Calculations with PBE in CP2K were used to locate the biaxial strain in the (0001) plane at which the density of LiNbS2 (P-6m2) came to 4.230 g/cm³, within 0.005 g/cm³. Only the settings -1.5, -1, -0.5 and 0 % were available for the calculations.

A first calculation was performed at 0 % and yielded 4.139 g/cm³. It is known that stretching a crystal usually lowers its density. As the current value was too low, -0.5 % was tried next and yielded 4.170 g/cm³.

A linear estimate based on the last two runs gave about -1.47 %, and the next calculation was made at the nearest setting, -1.5 %. It gave 4.232 g/cm³. With this value within the tolerance, the search ended.